## Target basal-plane product of resistivity and mean free path among crystals of space group R3m

Among 10 crystals of space group R3m, I search for a basal-plane product of resistivity and mean free path of 10.253 ×10⁻¹⁶ Ω m² within 0.300 ×10⁻¹⁶ Ω m², using r2SCAN in the unnamed code for one candidate after another. From earlier calculations, I already have the volume per atom for every candidate:

```
candidate  volume per atom (Å³)
ZrTiCN                   11.209
Hf2CO                    15.276
VWCN                      9.767
ZrNbCN                   11.739
V2AlC                    11.837
HfTiC                    14.739
MoSiC2                   11.605
TaVMoC2                  11.441
WMoN                     12.007
ZrVWC2                   12.230
```

I chose candidates with this in mind: among crystals of space group R3m, earlier results show that the basal-plane product of resistivity and mean free path is mostly larger where the volume per atom is larger. The first candidate is ZrNbCN, with a basal-plane product of resistivity and mean free path of 8.000 ×10⁻¹⁶ Ω m². Since the value is below the target, I choose ZrVWC2, whose volume per atom is larger at 12.230 Å³. Its result is 15.750 ×10⁻¹⁶ Ω m². The last two results, joined by a straight line, suggest a volume per atom of about 11.882 Å³. I take V2AlC (11.837 Å³) as the nearest candidate left and get 8.292 ×10⁻¹⁶ Ω m². From a straight line through the last two points, the target should lie at a volume per atom of about 11.940 Å³. Among the remaining crystals, WMoN at 12.007 Å³ is closest. It gives 9.989 ×10⁻¹⁶ Ω m². This is the crystal I was looking for.